Among 10 crystals that contain zirconium, we look for one with a minimum direct gap of 1.49 eV ± 0.03 eV. Candidates are calculated one by one with PBE+rVV10L in VASP. Structures had been relaxed with PBE+D3(BJ) before these calculations.

The table lists the known mean atomic mass of each candidate.

| candidate | mean atomic mass (u) |
|---|---|
| ZrCl2 (R3m) | 54.0 |
| ZrSnSeS3 (P3m1) | 64.2 |
| ZrSnS4 (P-3m1) | 56.4 |
| Zr2SeS3 (P3m1) | 59.6 |
| ZrSeS (C2/m) | 67.4 |
| ZrHfCl8 (P2) | 55.3 |
| ZrHfS4 (C2/m) | 66.3 |
| ZrHfSe2S2 (P3m1) | 82.0 |
| ZrSeS (P3m1) | 67.4 |
| ZrPtS4 (P2/m) | 69.1 |

Guide: among crystals that contain zirconium, earlier results link a higher mean atomic mass with a smaller minimum direct gap in most cases.

1. The first candidate is ZrSeS (C2/m). Its minimum direct gap comes out as 0.49 eV.
2. Since the value is too low, the next candidate has a lower mean atomic mass: Zr2SeS3, with 59.6 u. Result: 1.01 eV.
3. Too low, so next a crystal with a lower mean atomic mass: ZrHfCl8, at 55.3 u. It gives 3.59 eV.
4. Linear estimate from the last two results: mean atomic mass about 58.8 u. The nearest remaining candidate, ZrSnS4 at 56.4 u, gives 1.51 eV.

That is the crystal we were looking for, found after four runs.